The task is to find, among 9 crystals of space group R-3m, one with an effective electron mass of 0.553 mₑ, to within 0.020 mₑ. Each candidate needs its own PBEsol calculation in GPAW.

Previous calculations supply the band gap of all candidates, listed below.

| candidate | band gap (eV) |
|---|---|
| Cs2Pb2Br3Cl3 | 1.547 |
| NaIF2 | 2.402 |
| K2CaC2O6 | 4.415 |
| NaInSe2 | 1.022 |
| KInS2 | 1.972 |
| KYS2 | 2.168 |
| LiSbTe2 | 0.669 |
| NaCuBr2 | 1.188 |
| RbInSe2 | 1.065 |

Among crystals of space group R-3m, those with a larger band gap mostly have a larger effective electron mass in earlier results, and this guides our choice.

The first candidate is RbInSe2, and its effective electron mass comes out as 0.132 mₑ.

The value is too low. Next is NaIF2, whose band gap of 2.402 eV is larger, and the result is 0.726 mₑ.

From a linear estimate, the target sits at a band gap of about 2.013 eV. KInS2, with 1.972 eV, is the nearest candidate left and gives 0.210 mₑ.

The last two points suggest, on a straight line, a band gap of roughly 2.258 eV. Among the remaining crystals KYS2 is closest, at 2.168 eV. Its result is 0.544 mₑ.

The value is close enough to 0.553 mₑ, so this crystal is the answer.